Target volume per atom of LuTa3O9 (P2_1/m): determination of the required biaxial strain in the (100) plane

Sought is the biaxial strain in the (100) plane at which LuTa3O9 (P2_1/m) has a volume per atom of 12.250 Å³, within 0.020 Å³. Calculations with PET-OMAD-S in UPET are used. Only -2.25, -1.5, -0.75 and 0 % are supported as settings for new runs.

The first run, at 0 %, gives 12.385 Å³. It is known that stretching a crystal usually gives it more volume. With the current value too high, -1.5 % was therefore chosen next, and 12.106 Å³ was obtained. Linear estimation from the last two runs gives about -0.73 %. The run is made at -0.75 %, the closest available, with the result 12.245 Å³. With this, 12.250 Å³ is matched within the tolerance after three runs, and the search is closed.

The table below gives every run described above, in the sequence in which the runs were carried out.

| strain (%) | volume per atom (Å³) |
|---|---|
| 0 | 12.385 |
| -1.5 | 12.106 |
| -0.75 | 12.245 |